Which of 13 films with (100) faces has an ionisation energy of 5.05 eV, within 0.10 eV? We calculated the ionisation energy with r2SCAN in VASP 6.6.1, one candidate at a time.

Earlier calculations give the band gap of every candidate. These values are listed below.

| candidate | crystal structure | film | band gap (eV) |
|---|---|---|---|
| Hg5TeSe4(100) | I-4m2 | 8.8 Å | 0.743 |
| Cd5TeSe2S2(100) | I-4m2 | 4.3 Å | 1.885 |
| BaSrCa2Sb2O(100) | I4mm | 9.6 Å | 0.576 |
| Pb2SeS(100) | P4/nmm | 4.2 Å | 1.903 |
| ZrSO(100) | P4/nmm | 10.7 Å | 1.882 |
| Cs2PdI6(100) | I4/mmm | 13.8 Å | 0.725 |
| TaAlO4(100) | C2/m | 11.6 Å | 4.438 |
| BeCdSn2P4(100) | I-4 | 11.3 Å | 1.106 |
| Ga3As2P(100) | I-4m2 | 10.0 Å | 1.079 |
| Sc2GaN3(100) | Cmc2_1 | 16.1 Å | 1.369 |
| LiC(100) | Immm | 9.1 Å | 3.727 |
| NaAlSi(100) | P4/nmm | 12.3 Å | 0.166 |
| TiSiO4(100) | C2/m | 13.3 Å | 1.808 |

Earlier results for films with (100) faces show that those with a larger band gap mostly have a higher ionisation energy. We used this to guide the choice. TaAlO4(100) was calculated first. It gives 7.92 eV. The result exceeds the target. Pb2SeS(100), with its smaller band gap of 1.903 eV, gives 4.97 eV. The result is within the tolerance, so the search ends with this crystal after two runs.